We look for the pressure at which the density of InCuSnO4 (Pmc2_1) reaches 7.046 g/cm³, within 0.030 g/cm³, and answer this with MACE-MPA-0 calculations in MACE. At present the workflow accepts just the settings 0, 2.5, 5, 7.5 and 10 GPa.

We begin with a run at 10 GPa, which gives 7.444 g/cm³. The result so far is too high. Since pressure raises the density, the search moves to 7.5 GPa, which gives 7.326 g/cm³. By a linear estimate, the target lies at about 1.6 GPa. The run at 2.5 GPa, the nearest available setting, gives 7.050 g/cm³. This falls within the tolerance, which completes the search in three runs.